Choice of pressure for a set band gap of BeSO4 (I-4)

Which pressure gives BeSO4 (I-4) a band gap of 10.48 eV? The tolerance is 0.01 eV. Runs with G0W0@PBEsol in VASP settle this. Before these calculations, all structures were relaxed with PBEsol. The permitted settings are 0, 1.5, 3 and 4.5 GPa. Runs at other settings are not possible.

Starting at 0 GPa gives a value of 10.30 eV. The opening run used the extreme setting at one end. Its value lay below the target. The remaining candidates all lie on one side of it. Of these, 1.5 GPa comes next. It yields 10.39 eV.

A straight line through the two latest points reaches the target at roughly 3.0 GPa. The setting 3 GPa comes closest. The run there gives 10.48 eV. This value counts as a match for the target of 10.48 eV. The search ends here.

Table of runs, in order of calculation:

| pressure (GPa) | band gap (eV) |
|---|---|
| 0 | 10.30 |
| 1.5 | 10.39 |
| 3 | 10.48 |